# Screening crystals that contain scandium for a target density of states near the Fermi level

Worked exercise: from a list of 13 crystals that contain scandium, identify one with a density of states near the Fermi level of 0.8 states/eV per atom, give or take 0.1 states/eV per atom. The calculations use PBE in SIESTA and are done one by one.

For each candidate the mean nearest-neighbour distance has been calculated before, and the values are listed in the table.

| candidate | structure | mean nearest-neighbour distance (Å) |
|---|---|---|
| ScRe2SiC | Cmcm | 2.18 |
| ScInAg2 | Heusler | 2.95 |
| ScTi3C4 | Cmmm | 2.18 |
| ScVC2 | R-3m | 2.16 |
| ScS | rock salt | 2.61 |
| Li6ScPb | R-3m | 2.83 |
| MgSc | CsCl type | 3.11 |
| ScNbFe2Mo2 | Imm2 | 2.64 |
| Li6LaSc | R-3m | 2.90 |
| ScTa | P4/mmm | 2.89 |
| ScNbGe2 | Amm2 | 2.71 |
| Sc3Te3N | P-62m | 2.45 |
| ScSbO4 | P-4m2 | 2.07 |

Previous results for crystals that contain scandium suggest that a larger mean nearest-neighbour distance generally accompanies a higher density of states near the Fermi level. The choice of candidate is guided by this.

The first candidate is MgSc, whose density of states near the Fermi level comes out at 1.2 states/eV per atom. That is too high, so we turn to a crystal with a smaller mean nearest-neighbour distance: Li6ScPb, whose mean nearest-neighbour distance is 2.83 Å. It gives 0.8 states/eV per atom. So this is the crystal we were seeking, and no further candidates need be examined.